Finding a target Young's modulus among crystals of space group Pm-3m

Question: which of 11 crystals of space group Pm-3m has a Young's modulus of 92 GPa, within 5 GPa? Young's modulus was calculated one candidate at a time with r2SCAN in VASP 6.6.1.

The table lists the volume per atom for each candidate, from previous calculations.

```
candidate  volume per atom (Å³)
HfV3C4                     9.89
Ca3PbO                    22.86
Ca3SiO                    20.86
Pt4Se3S                   17.55
Mg8SiGe3                  21.38
Ca3GeO                    20.98
Sr3SnO                    27.36
Ca3SnO                    22.52
Sc3AlN                    17.18
MgSn3S4                   22.94
Ca3SnSe4                  26.54
```

In crystals of space group Pm-3m, the volume per atom and Young's modulus have mostly moved in opposite directions in earlier results: a larger volume per atom, a lower Young's modulus. That is used to pick the next candidate.

The calculated Young's modulus of Ca3SiO, the first candidate, is 131 GPa.

Too high. Moving to a larger volume per atom, I ran Ca3SnO (volume per atom 22.52 Å³) and got 120 GPa.

Linear estimate from the last two points: volume per atom about 26.75 Å³. Nearest candidate left: Ca3SnSe4 at 26.54 Å³. Result: 81 GPa.

Below target, so the next candidate has a smaller volume per atom: MgSn3S4 at 22.94 Å³. It gives 89 GPa.

That is close enough to 92 GPa to be within the tolerance, so this crystal is the one sought.